# Matching a wanted band gap within crystals of four elements

To find which of 15 crystals of four elements reaches a band gap of 5.1 eV within 0.1 eV, the candidates are calculated in turn with PBEsol0 in VASP 6.6.1. The crystal structures used here were relaxed beforehand with PBE. The following table gives the mean atomic mass of every candidate, which is known in advance.

```
candidate          mean atomic mass (u)
Zn2CdHgS4 (P-42m)                 71.50
Sr2TiSnO6 (I4/m)                  43.78
Mg2SiGeO6 (R3)                    24.53
GaInCu2S4 (I-4)                   54.98
Al4SbAs2P (Pm)                    51.31
YScAlN3 (I4mm)                    33.81
K2NaNb3O9 (P3m1)                  34.93
Ba2SrTi3O9 (P3m1)                 43.32
HfGeSn2O8 (P2/m)                  51.38
AlIn3Sb2As2 (Cm)                  95.60
AlGa2BAs4 (Pm)                    59.62
BaSrTi2O6 (I4mm)                  41.67
Al3GaIn2P6 (P3m1)                 47.18
Li2HfWO6 (R3)                     47.22
Hf2AsClO2 (P2_1)                  83.23
```

Previous results for crystals of four elements point to a common trend, in which candidates with a higher mean atomic mass mostly have a smaller band gap. This trend is used to pick the next candidate.

The first crystal to be calculated is AlIn3Sb2As2, and the result is 0.6 eV.

Because the value is too low, the search turns to Sr2TiSnO6, which has a lower mean atomic mass (43.78 u). The calculation gives 5.2 eV.

This value matches 5.1 eV within the tolerance, so this crystal is the one that was looked for.